Finding the pressure at which MoP (WC type) reaches a target volume per atom

Finding the pressure at which the volume per atom of MoP (WC type) is 14.048 Å³, within 0.060 Å³, took several PBE calculations in ABINIT 10.8.3, which I describe below. Bear in mind that the calculations can be set up at 0, 2.5, 5 and 10 GPa and at no other settings.

My starting point was 0 GPa, and the result there was 14.547 Å³.

Since the value was too high and pressure lowers the volume per atom, the sensible next step was 5 GPa. It gave 14.228 Å³.

From a linear estimate based on the last two runs, the target should lie near 7.8 GPa, so I went to the nearest available setting, 10 GPa, and got 13.942 Å³.

No setting reached the target in the end. 5 GPa and 10 GPa are neighbours among the available settings, and 14.048 Å³ lies between their results, yet neither result falls within the tolerance. The closer of the two is 10 GPa, with 13.942 Å³, and a straight line between them reaches the target at about 8.1 GPa.